The question here is at which pressure the lattice parameter b of Ta2Co3Mo3 (Amm2) reaches 5.300 Å, within 0.003 Å, and we answer it with EAM calculations in LAMMPS. What we have to work with is a fixed set of settings, namely 0, 3, 6 and 9 GPa.

The first run is at 0 GPa, and it comes out at 5.343 Å.
What we have so far is too high. Physics helps here: pressure usually shortens the lattice parameters. Following that, the next setting is 6 GPa, and it gives 5.300 Å.
That result is within the tolerance, and the search ends.